**Selection by minimum direct gap from crystals of space group F-43m**

This entry searches 12 crystals of space group F-43m for a minimum direct gap of 4.9 eV within 0.2 eV, calculating one candidate at a time by r2SCAN in GPAW. Before these calculations I relaxed the crystal structures with a different method, PBE. The table below gives the known mean atomic mass of all candidates.

| candidate | mean atomic mass (u) |
|---|---|
| SiGeO4 | 27.45 |
| HgSO4 | 49.44 |
| SnSiO4 | 35.13 |
| SrLaZnSbO6 | 50.97 |
| SrHfMoO6 | 50.89 |
| SrLaTaZnO6 | 56.89 |
| GaCo4AuS8 | 54.21 |
| BaCaYNbO6 | 45.52 |
| ZrSiO4 | 30.55 |
| MgCdCo4O8 | 35.75 |
| CsRbSiF6 | 40.05 |
| TlClO4 | 50.64 |

The choice is guided by a trend seen earlier for crystals of space group F-43m. Where the mean atomic mass is higher, the minimum direct gap is mostly smaller. A first calculation, for HgSO4, gives a minimum direct gap of 2.4 eV. The value falls short of the target. Next comes MgCdCo4O8, with a lower mean atomic mass of 35.75 u, and it gives 1.5 eV. This goes against the rule: MgCdCo4O8 lies further from the target than before. So mean atomic mass alone does not settle the matter, and I continue. To bring the value up I take SiGeO4, whose mean atomic mass of 27.45 u is lower. It yields 4.8 eV. This run settles the question. SiGeO4 has a value of 4.8 eV.